For Sn (I4_1/amd), we searched for the pressure at which the mean nearest-neighbour distance equals 2.93 Å to within 0.01 Å, using r2SCAN as implemented in the unnamed plane-wave code. Only the settings 0, 2, 4, 6 and 8 GPa are accessible in these calculations.

The first run, at 0 GPa, gives 3.04 Å. Our value is too high. We know that pressure usually brings the atoms closer together, so the next setting to try is 4 GPa, and it yields 2.98 Å. Fitting a straight line to the last two points gives an estimate of about 7.3 GPa. The next run is at the nearest available setting, 8 GPa, and gives 2.93 Å. This value is close enough to the target of 2.93 Å, and no further runs are needed.

To make the procedure easier to follow, the runs described above are listed here in the order they were made.

```
pressure (GPa)  mean nearest-neighbour distance (Å)
0                                              3.04
4                                              2.98
8                                              2.93
```